Finding the biaxial strain in the (001) plane that gives Sr2HfTiO6 (Pmm2) the wanted strain normal to the plane

The question here is at which biaxial strain in the (001) plane the strain normal to the plane of Sr2HfTiO6 (Pmm2) reaches −0.79 %, within 0.30 %. I answer it with calculations using SevenNet-0 in SevenNet. The calculations can be set up at -2.4, -1.2, +1.2 and +2.4 %, and at no other settings.

I start at −1.2 %, which gives 1.25 %. So far the result is too high. It is known that a crystal that is stretched in a plane usually gets thinner across it. That points to +2.4 % as the next setting, and it gives −1.63 %. The straight line through the two latest points crosses the target at roughly +1.4 %. At +1.2 %, the nearest setting, the value is −0.90 %. This meets the target of −0.79 % within the tolerance, which ends the search.